The formation energy of crystals of space group Pm and the search for a specified value

Which of 11 crystals of space group Pm has a formation energy of -1.6526 eV/atom, to within 0.1000 eV/atom? To answer this, candidates are calculated one after another with PBEsol in Quantum ESPRESSO 7.5. The following table gives the known mean atomic mass for every candidate.

```
candidate     mean atomic mass (u)
Ca4BrClF6                       32
AlIn7Sb7As                     110
NaNbO3                          33
Zn2Hg4Te3Se3                   129
AlGaIn8As10                     88
Al4Ga4SbAs7                     65
Fe2TeSeS2                       64
Si6GeSn4C                       61
GaIn3N4                         59
Al2AsN                          36
Mn5Ni4Pt3                       91
```

Earlier results for crystals of space group Pm show that those with a higher mean atomic mass mostly have a higher formation energy. This guides the choice of candidates.

The first calculation, for AlGaIn8As10, gives -0.2107 eV/atom. This is too high, so a crystal with a lower mean atomic mass is taken next. The choice is Al2AsN, with a mean atomic mass of 36 u, and it gives -0.6008 eV/atom. Since the result is too high, the search moves to a lower mean atomic mass. The candidate Ca4BrClF6, whose mean atomic mass is 32 u, gives -3.5152 eV/atom. Since the result is too low, the search moves to a higher mean atomic mass. The candidate NaNbO3, whose mean atomic mass is 33 u, gives -2.5502 eV/atom. The screening stops here without a result. Taken together, the computed values and the selection rule indicate a mean atomic mass between 33 u and 36 u for the wanted crystal, and none of the candidates still untried lies in that range. The value closest to the target of -1.6526 eV/atom was -2.5502 eV/atom, obtained for NaNbO3.